Using MACE-MPA-0+D3(BJ) as run in MACE 0.3.16, calculations are performed for ZrHfP2Cl2 (single layer) at several values of the share of Cl replaced by I until its lattice parameter a lies within 0.0080 Å of 3.7673 Å. For this question, the available settings are 0, 25, 50, 75 and 100 %. Runs at any setting in between cannot be made.

The first calculation, at 75 %, gives 3.8495 Å. Because the result is too high and a single run cannot reveal the direction to take, a further calculation follows at 25 %. It gives 3.7671 Å. With this result the target of 3.7673 Å is met within the tolerance, and the search ends. An interpolation between the calculated points suggests that the value of 3.7673 Å itself corresponds to about 25.1 %.